# Finding the pressure that gives FeCo (CsCl type) the maximum atomic spin moment we want

Which pressure gives FeCo (CsCl type) a maximum atomic spin moment of 2.702 μB, to within 0.004 μB? We find out by calculating with PBEsol in GPAW 26.7.0. The settings we can actually compute are 0, 3, 6 and 12 GPa, and that is the full list.

Running first at 0 GPa, we get 2.725 μB. Starting at an end of the range, we get a value that is too high. That leaves one direction to search in. 6 GPa comes next and gives 2.680 μB. The linear estimate from the last two runs puts the target at about 3.1 GPa. So we go to 3 GPa, the nearest setting we have, which gives 2.702 μB. We hit the target at 3 GPa, with 2.702 μB, after three runs.

Let's put every run in one table, in the order we made them.

| pressure (GPa) | max. spin moment of an atom (μB) |
|---|---|
| 0 | 2.725 |
| 6 | 2.680 |
| 3 | 2.702 |